This memo describes a search for the biaxial strain in the (0001) plane at which ZnS (P6_3mc) has a minimum direct gap of 2.170 eV, with a tolerance of 0.003 eV. The calculations use revPBE in Elk. Structural relaxation was carried out in advance with PBE, not with the method used for the values reported here. Only the following settings can be evaluated: -1.6, -0.8, 0, +0.8 and +1.6 %.

An initial run is made at +0.8 % and gives 2.104 eV. The result lies below the target. To establish the direction, a second run is carried out at -0.8 %, which yields 2.168 eV. This meets the tolerance, and the search is complete after two runs.